For TaNbMoP3 (Amm2), the density depends on the strain along [100] under uniaxial stress. The aim is a density of 8.348 g/cm³, within 0.004 g/cm³. We calculate it with r2SCAN in VASP. Calculations are available only at the following settings: -2, -1, 0, +1 and +2 %.

At 0 %, the starting point, the value is 8.325 g/cm³. So far the result is too low. It is known that stretching a crystal usually lowers its density. The search therefore moves to -1 %. The value there is 8.346 g/cm³. That value falls within the tolerance, and the search stops here.